rVV10 calculations in the unnamed code are run on 12 crystals of three elements, one at a time, until one shows a density of 6.8 g/cm³ within 0.1 g/cm³.

The following table gives the mean atomic mass, already known, for each candidate.

```json
[
  {"candidate": "AlIn3Se4 (P1)", "mean atomic mass (u)": 85.9},
  {"candidate": "GePb3Se4 (R-3m)", "mean atomic mass (u)": 126.3},
  {"candidate": "GeSnO2 (Pmn2_1)", "mean atomic mass (u)": 55.8},
  {"candidate": "GeBi4Te7 (P-3m1)", "mean atomic mass (u)": 150.1},
  {"candidate": "SiSBr2 (C2/m)", "mean atomic mass (u)": 55.0},
  {"candidate": "GeSb4Te7 (P-3m1)", "mean atomic mass (u)": 121.1},
  {"candidate": "H8C16O3 (P2_12_12_1)", "mean atomic mass (u)": 9.2},
  {"candidate": "Mo3Se2S4 (P-3m1)", "mean atomic mass (u)": 63.8},
  {"candidate": "MgSn3O4 (Amm2)", "mean atomic mass (u)": 55.6},
  {"candidate": "MoSnTe4 (P3m1)", "mean atomic mass (u)": 120.8},
  {"candidate": "MoTeS (Cm)", "mean atomic mass (u)": 85.2},
  {"candidate": "CdSnSe2 (P4mm)", "mean atomic mass (u)": 97.3}
]
```

In earlier results on crystals of three elements, the density was mostly higher for those with a higher mean atomic mass. This trend guides the choice.

The first candidate is MgSn3O4, with a density of 5.0 g/cm³.

Since the value falls short of the target, we pick CdSnSe2, with a higher mean atomic mass of 97.3 u. Its result is 5.7 g/cm³.

The result lies below the target. A crystal with a higher mean atomic mass comes next, GePb3Se4 (126.3 u), and gives 6.8 g/cm³.

This is the crystal the search was looking for. It took three runs.